The aim is to find the isotropic strain at which BP (zinc blende) has an energy above the undeformed crystal of 22 meV/atom, within 2 meV/atom. Method: r2SCAN in the unnamed code. Calculations can be done at +0.5, +1, +1.5, +2, +2.5 and +3 % and at no other setting.

Starting at +1.5 % gives 12 meV/atom. The current value is too low. It is known that the energy rises as the crystal is deformed further. This points to +2.5 %, and the run there gives 32 meV/atom.

The results at +1.5 % and +2.5 % bracket the target. At +2 %, between the two, the result is 21 meV/atom. This is within the tolerance of the target, so the search ends.